This section finds the share of In replaced by Al giving InSe (R3m) a Young's modulus of 39.13 GPa, within 0.50 GPa, using rev-vdW-DF2 calculations in VASP 6.6.1. Runs exist for 0, 25, 50, 75 and 100 % only. Other settings are not covered.

The search starts at 0 %, which gives 36.13 GPa.

After the first run, at a boundary setting, the value fell short of the target. The search continues on the one remaining side with 50 %, which yields 39.14 GPa.

That lies within the tolerance, so no further runs are made.